A crystal with a set effective hole mass among crystals that contain tin

The task is to find a crystal with an effective hole mass of 1.98 mₑ, within 0.10 mₑ, among 10 crystals that contain tin. Calculations run one by one with PBE in VASP 6.6.1.

Earlier calculations give the band gap for every candidate. These values are listed here.

```
candidate	structure	band gap (eV)
Ti2Ge3SnO9	P4/mmm	1.396
Hf5SnN8	R-3m	1.476
SrTi2SnO6	R32	1.298
Cs2Sn2Br3Cl3	Amm2	1.099
CsSnI2Cl	P4/mmm	0.495
Ag2SnPbSe4	I-4	0.499
La2SnPbO6	R-3	2.591
SrSnB2O6	R-3	3.594
SiGe2SnO8	C2	2.842
KLuSn2O6	Amm2	0.990
```

Guide for this search: among crystals that contain tin, those with a larger band gap mostly have a larger effective hole mass. This comes from earlier results. Candidate 1 is Ag2SnPbSe4. The calculated effective hole mass is 0.73 mₑ. The value is too low, so the search moves to a larger band gap. Hf5SnN8 has 1.476 eV, and its result is 0.63 mₑ. The rule of thumb fails for Hf5SnN8. Other factors besides the band gap matter. The search continues. Since the result falls short of the target, I choose La2SnPbO6, with a larger band gap of 2.591 eV. It yields 1.96 mₑ. This is the crystal the search was for. The search ends.